### Finding the pressure at which GeC (P6_3/mmc) reaches a set band gap

Sought is the pressure that brings the band gap of GeC (P6_3/mmc) to 1.45 eV, to within 0.02 eV, as calculated with PBE0 in PySCF. All structures come from an earlier relaxation with r2SCAN+D3(BJ), a different method. Runs can be done only at 0, 0.5, 1, 1.5 and 2 GPa.

Run one is made at 0 GPa and gives 1.76 eV.
Result of the first run: too high, at an extreme setting. That leaves the settings on one side only. Next: 1 GPa, which gives 1.55 eV.
From the last two runs, a linear estimate gives about 1.48 GPa. Of the settings available, 1.5 GPa is nearest: 1.44 eV.
Here the result meets the target of 1.45 eV within the tolerance, and the search is finished.